Finding the strain along [100] under uniaxial stress at which SiGe2Pb (Pmm2) reaches a target density

We want a density of 6.12 g/cm³ for SiGe2Pb (Pmm2), within 0.01 g/cm³. The setting to change is the strain along [100] under uniaxial stress. All runs are PBEsol calculations in GPAW. The available settings are -1.6, -0.8, 0, +0.8 and +1.6 %. Runs at any other setting are not possible.

The first setting is 0 %. It gives 6.07 g/cm³. From physics we know that stretching a crystal usually lowers its density. The current value is too low, so we move to -0.8 %. The result is 6.10 g/cm³. The linear estimate from the last two runs is about -1.33 %. The closest setting we can use is -1.6 %. There the result is 6.12 g/cm³. That is within the tolerance, so the search stops here.